# Search for a target ionisation energy among films that contain selenium

The question considered is which of 8 films that contain selenium reaches an ionisation energy of 5.864 eV, with a tolerance of 0.030 eV. The ionisation energy is computed candidate by candidate, with PBEsol in VASP 6.6.1. All calculations start from structures previously relaxed with LDA.

The table below lists, for each candidate, the band gap obtained in earlier calculations.

| candidate | crystal structure | film | band gap (eV) |
|---|---|---|---|
| Zn3Cd2Se2S3(11-20) | R3m | 5.9 Å | 2.192 |
| BiSeI(010) | Pnma | 8.4 Å | 1.690 |
| TlSe(101) | I4/mcm | 10.3 Å | 0.537 |
| Cd2TeSe(11-20) | P3m1 | 8.8 Å | 1.604 |
| CdSe(10-10) | – | 11 Å, Se at the surface | 1.167 |
| Hg2TeSe(11-20) | P3m1 | 8.8 Å | 0.790 |
| Ge3Se2O4(101) | – | 7 Å, Se at the surface | 0.676 |
| Cd3TeSe2(10-10) | – | 11 Å, Te at the surface | 0.772 |

In earlier results for films that contain selenium, the ionisation energy was mostly higher when the band gap was larger. This tendency is used to select among the candidates.

The search starts with TlSe(101), which gives 4.943 eV.

Since the result is below target, Zn3Cd2Se2S3(11-20) is chosen for its larger band gap of 2.192 eV. It gives 5.949 eV.

As the result exceeds the target, the next candidate should have a smaller band gap. BiSeI(010), with 1.690 eV, yields 5.862 eV.

With this result the target of 5.864 eV is met within the tolerance, and this crystal is therefore the answer.